The task was to determine at which pressure Ga4As3P (Pm) has a band gap of 0.720 eV to within 0.005 eV. I answered it with PBEsol runs in Quantum ESPRESSO. My runs are restricted to a fixed set of settings, namely 0, 0.5, 1, 1.5 and 2 GPa.

I started at 0 GPa and obtained 0.683 eV. Because the first result was too low at the extreme setting, only one side of the range is left to search. I took 0.5 GPa next and obtained 0.718 eV. The result lies within the tolerance of the target, so no further runs are needed.